In this example we had 10 point defects in crystals that contain arsenic and wanted to find one with a defect formation energy of 0.67 eV, within 0.10 eV. We calculated the defect formation energy with PBE in GPAW, one candidate at a time.

For each candidate, the maximum shift of a host atom was available from earlier calculations, and we gathered these values into the table below.

\begin{tabular}{lrrr}
\hline
candidate & crystal structure & defect & max. shift of a host atom (Å) \\
\hline
Ga2SbAs & Pmm2 & Ga vacancy (next to 3 As and 1 Sb), cell of 23 atoms & 0.9 \\
Sr2TlAsI2 & P-6m2 & As vacancy, +0.75\% biaxial strain in the (0001) plane, cell of 23 atoms & 0.7 \\
Ga4Sb3As & Amm2 & As-on-Sb antisite (site 2 of 2), cell of 32 atoms & 0.1 \\
As4Se3S3 & – & As-on-S antisite (site 2 of 3), sheet, cell of 30 atoms & 0.1 \\
GaAs & Pa-3 & Ga-on-As antisite, cell of 32 atoms & 0.3 \\
GaInSbAs & R3m & Ga vacancy, cell of 27 atoms & 0.6 \\
SiAs2 & Pa-3 & C interstitial, cell of 25 atoms & 0.7 \\
Ge5As3 & Pm-3m & As-on-Ge antisite (next to 6 Ge), cell of 32 atoms & 0.0 \\
Al3InAs4 & Amm2 & In-on-As antisite (next to 4 Al), cell of 32 atoms & 0.2 \\
GaAlAs2 & Pmc2\_1 & Al vacancy, cell of 31 atoms & 0.3 \\
\hline
\end{tabular}

We used a trend seen in earlier results for point defects in crystals that contain arsenic: those with a larger maximum shift of a host atom mostly had a higher defect formation energy. This guided which candidate we picked.

Our first calculation was for the Ga vacancy in GaInSbAs, which gave 1.97 eV. We were above the target. Following the rule of thumb, we tried the Ga-on-As antisite in GaAs, whose maximum shift of a host atom of 0.3 Å is smaller. The result was 0.64 eV. That was close enough, and we had found the crystal we were after.